For Si2N2O (Cmc2_1), we look for the biaxial strain in the (001) plane that gives a density of 2.93 g/cm³ (within 0.01 g/cm³). Calculations with PBEsol in VASP will tell us. We can only run the calculation at a fixed set of settings. These are -3, -2, -1 and 0 %.

We begin with a run at 0 %. It returns 2.77 g/cm³. Physics tells us that stretching a crystal usually lowers its density. The value is too low, so we step to -2 %. The result is 2.88 g/cm³.

A linear estimate gives about -2.9 %. We pick -3 %, the closest available setting. The run gives 2.93 g/cm³. This is close enough to the target of 2.93 g/cm³. We stop here.

All runs are collected in the following table. They appear in the order in which they were done.

| strain (%) | density (g/cm³) |
|---|---|
| 0 | 2.77 |
| -2 | 2.88 |
| -3 | 2.93 |